At which biaxial strain in the (0001) plane does the band gap of CsHgAs3O6 (R3) come to 1.55 eV, within 0.01 eV? I used PBEsol calculations in CP2K 2026.2 to find out. For the structures I relied on a prior relaxation with r2SCAN. Only the settings -1, 0, +1 and +2 % are open to calculation here.

The first run, at 0 %, gives 1.47 eV.

Too low, but from one run alone I could not tell which way to move. A second run at -1 % gives 1.55 eV. The result meets the target of 1.55 eV within the tolerance, so the search ends after two runs.